**Which share of Ti replaced by Ta gives TiB2 (P6/mmm) the wanted Grüneisen parameter**

Question: which share of Ti replaced by Ta brings the Grüneisen parameter of TiB2 (P6/mmm) to 1.6, within 0.1? Method: PBEsol in VASP. Calculations can be run at 0, 33.3, 66.7 and 100 % and at no other settings.

The search starts at 33.3 %. The result there is 1.4.

This falls short of the target. To learn which way the value moves, the next run is at 66.7 %. The result is 1.6.

That is within the allowed distance from 1.6. The search is complete.